## Searching crystals of space group Pnma for a chosen band gap

This search goes through 11 crystals of space group Pnma to find one whose band gap is 1.50 eV, within 0.10 eV. Candidates are run one at a time with r2SCAN in the unnamed code. The relaxation of the structures was carried out with PBE, before the calculations reported here.

For every candidate, the mean atomic mass is known beforehand and given below.

\begin{tabular}{lr}
\hline
candidate & mean atomic mass (u) \\
\hline
FeHO2 & 22 \\
CaH2 & 14 \\
HfSi & 103 \\
NiSi & 43 \\
SnSeO5 & 40 \\
BiSbSe3 & 114 \\
LuCrO3 & 55 \\
Nb3C2 & 61 \\
NaCdAsO4 & 39 \\
WP & 107 \\
YCoO3 & 39 \\
\hline
\end{tabular}

Earlier results for crystals of space group Pnma show that those with a higher mean atomic mass mostly have a smaller band gap. This guides which candidate to try next.

Our first calculation, for SnSeO5, gives a band gap of 0.20 eV.

That is too low, so the next candidate has a lower mean atomic mass: CaH2, with 14 u. It gives 3.50 eV.

From a straight line through the last two points, the target should lie near a mean atomic mass of 30 u. Among the remaining candidates, FeHO2 (22 u) is closest, and it yields 1.45 eV.

This crystal therefore meets the target of 1.50 eV, and the search is complete after three runs.